Using PBE in CP2K, we search for the share of Te replaced by Se that brings the lattice parameter a of SnTe (rock salt) to 6.36 Å, accepting any result within 0.02 Å. The available settings are 0, 25, 50, 75 and 100 %, and any answer must come from this list.

The search begins at 50 %, with a result of 6.27 Å.

The result falls short of the target, but one run alone cannot show which way to move. We therefore ran 25 %, which gives 6.36 Å. This result is inside the tolerance, so the search is complete.